Goal: find the thickness of a film with (11-20) faces at which CoAg (WC type) has a surface energy of 0.750 J/m² within 0.020 J/m², using MACE-MPA-0 calculations in MACE. Sampling is restricted to 4.1, 5.4, 6.8 and 8.1 Å, with nothing in between.

At 6.8 Å, the first run gives 0.859 J/m². That is too high, and one run does not show which way to go, so a second run follows at 5.4 Å. It gives 0.930 J/m². Wrong direction. Turning to the other side, a run at 8.1 Å gives 0.745 J/m². The target of 0.750 J/m² is met within the tolerance, and the search is complete after three runs.